### Finding the biaxial strain in the (0001) plane that gives PdSb (NiAs type) a chosen electron mean free path at 300 K

What biaxial strain in the (0001) plane brings the electron mean free path at 300 K of PdSb (NiAs type) to 6.9 nm? We accept anything within 0.1 nm and find it with PBEsol calculations in the unnamed plane-wave code. Keep in mind that runs are possible only at 0, +1, +2 and +3 %, and at no other setting.

A first run at 0 % gives 7.6 nm. Since the first run sat at one end of the range and its value was already too high, there is only one direction left to go. So we move to +1 %, which gives 7.2 nm. The linear estimate from the last two runs is about +1.8 %. We take +2 %, the nearest setting we have, which gives 6.8 nm. Close enough, so no further runs are needed.